## A search among crystals of space group P3m1 for a specified band gap

This brief records a search among 9 crystals of space group P3m1 for a band gap of 2.613 eV (tolerance 0.060 eV). Each candidate is calculated in turn with ABINIT at the LDA level. Earlier calculations provide the volume per atom for every candidate, as given in the following table.

| candidate | volume per atom (Å³) |
|---|---|
| BaAlSiH | 19.826 |
| BaGaSiH | 19.393 |
| Pb3TeSeS | 28.204 |
| Cd2HgTeS2 | 26.864 |
| Cd2HgS3 | 24.075 |
| ScAlB2N4 | 8.734 |
| AlGa2Sb3 | 27.901 |
| YAl4GaN6 | 11.362 |
| Zn2HgS3 | 20.386 |

For crystals of space group P3m1, previous results indicate that the band gap is mostly smaller where the volume per atom is larger. The choice of candidates is guided accordingly.

Calculation begins with BaAlSiH, which gives 0.574 eV.

The value lies below the target. Moving to a smaller volume per atom, the next choice is YAl4GaN6 (volume per atom: 11.362 Å³), with the result 2.573 eV.

This is the crystal that was sought, and the search ends here.